To find the strain along [0001] under uniaxial stress that brings the maximum zone-centre phonon frequency without LO shift of GaInO3 (R3c) to 643.13 cm⁻¹ within 1.00 cm⁻¹, a series of r2SCAN calculations was run in the unnamed plane-wave code. Calculations are, however, available only at 0, +1.5, +3 and +4.5 %, so the answer must be drawn from these settings alone.

The first run, at +4.5 %, gives 636.62 cm⁻¹. At the extreme setting tried first, the value came out too low. This leaves only the settings on one side of it, and of these +1.5 % is the next to be tried, yielding 649.95 cm⁻¹. Drawing a straight line through the two most recent results, one expects the target at roughly +3.0 %. At +3 %, the nearest available setting, the value is 643.16 cm⁻¹. The result lies within the tolerance, so no further runs are needed.